This search runs through 13 crystals that contain indium to find a bulk modulus of 74.20 GPa, allowing 6.00 GPa. Calculations with PET-OMAD-S+D3(BJ) in UPET 0.3.1 are done for one crystal at a time. The table lists the formation energy of each candidate, taken from earlier calculations.

```
candidate       structure  formation energy (eV/atom)
Al3GaIn2As3P3          Cm                      -0.304
AlGaIn4As6           P3m1                      -0.163
GaInSb2             F-43m                      -0.009
ScAl4InN6              Cm                      -1.309
YSc2InN4             C2/m                      -1.565
GaIn4Sb2As3            Cm                      -0.073
InCd2AgSe4          I-42m                      -0.379
Al5Ga3In4As6P6         P1                      -0.276
YSc2InN4            I-4m2                      -1.540
AlIn4Sb3As2           R3m                      -0.025
Sc2GaIn3N6           C2/m                      -0.718
YScInN3              Imm2                      -1.350
AlInBN3                Cm                      -0.747
```

The choice is guided by earlier results for crystals that contain indium. In these, a higher formation energy mostly accompanies a lower bulk modulus.

The search starts with GaInSb2, which gives 49.50 GPa.

Since the value is too low, the search moves to a lower formation energy. Al5Ga3In4As6P6, with -0.276 eV/atom, gives 73.03 GPa.

The target is reached with Al5Ga3In4As6P6, at 73.03 GPa, after two runs.